Which of 14 point defects in crystals that contain oxygen has a substitution energy of 2.1 eV, within 0.3 eV? To find out, we calculate the substitution energy of one candidate after another with LDA in SIESTA. Earlier calculations provide the distance to the site's neighbours for every candidate, as summarised below.

```
candidate  crystal structure                                                             defect  mean distance to neighbours (Å)
GeSn3O8                 Immm                                         Ta-doped, cell of 24 atoms                            1.983
Ba2AlSbO6              Fm-3m                                         Zn-doped, cell of 40 atoms                            2.032
Na3ClO                 Pm-3m                                         Br-doped, cell of 40 atoms                            3.131
CdSn5O6                 Pmm2                                          N-doped, cell of 24 atoms                            2.198
WO3                     Pmmn  Ta-doped, −1% biaxial strain in the (100) plane, cell of 32 atoms                            1.949
BaMoO4                I4_1/a                                         Na-doped, cell of 24 atoms                            2.602
TiSnO4                  Cmmm                                         Zr-doped, cell of 24 atoms                            2.068
HfSnO4                Pmn2_1                                         In-doped, cell of 24 atoms                            2.137
SnO2                    Cmmm  Sb-doped, +1% biaxial strain in the (110) plane, cell of 24 atoms                            2.067
Sr2HfSnO6               I4/m                                         Al-doped, cell of 40 atoms                            1.935
MgO2                    Pa-3                                         Pb-doped, cell of 48 atoms                            2.417
Bi2BrClO2               P4mm                                         Pb-doped, cell of 24 atoms                            2.359
Mg4GeSnO8               P3m1                                         Li-doped, cell of 28 atoms                            2.245
MgWO4                   P2/c                                          S-doped, cell of 24 atoms                            2.151
```

Since earlier results for point defects in crystals that contain oxygen show that a larger distance to the site's neighbours mostly goes with a higher substitution energy, the distance to the site's neighbours serves as a guide in this search. For S-doped MgWO4, the first crystal calculated, the result is 4.7 eV. The result lies above the target. We therefore move to a smaller distance to the site's neighbours and calculate Al-doped Sr2HfSnO6 (1.935 Å), which yields -1.9 eV. A straight line through the last two results places the target at a distance to the site's neighbours of about 2.066 Å. The closest remaining candidate is Sb-doped SnO2 (2.067 Å), which gives 1.5 eV. Following a straight line through the last two results, the target should lie near a distance to the site's neighbours of 2.090 Å. The closest remaining candidate, Zr-doped TiSnO4 at 2.068 Å, gives -0.9 eV. Against expectation, the result for Zr-doped TiSnO4 is further off. The distance to the site's neighbours is only a rough guide, and the search proceeds. Since the value is too low, the next candidate is In-doped HfSnO4, with a larger distance to the site's neighbours of 2.137 Å. Its result is 2.1 eV. This is the crystal that was looked for, so the search ends here.